Among 8 crystals of space group Cm, we look for a formation energy of -0.641 eV/atom. Anything within 0.040 eV/atom will do. The formation energy comes from r2SCAN calculations in VASP, done for one candidate after another.

The table below lists the mean nearest-neighbour distance for each candidate. These values come from earlier calculations.

| candidate | mean nearest-neighbour distance (Å) |
|---|---|
| GaAgHg2Se3S | 2.448 |
| AlGa4As5 | 2.453 |
| Ge7Sn3Pb2 | 2.570 |
| Zr2AlWN4 | 2.085 |
| Ge6Te5Se | 2.760 |
| Ga5In2As7 | 2.476 |
| Zr2Si2SO7 | 1.747 |
| Ta2NbWMo2C3N3 | 2.175 |

For crystals of space group Cm, past results show a trend. When the mean nearest-neighbour distance is larger, the formation energy is mostly higher as well. We let this guide the search.

Candidate one is Zr2AlWN4, with a result of -1.114 eV/atom.

With the result below the target, the search moved to Ta2NbWMo2C3N3, whose mean nearest-neighbour distance is larger at 2.175 Å, and obtained -0.623 eV/atom.

This crystal is the one we were looking for.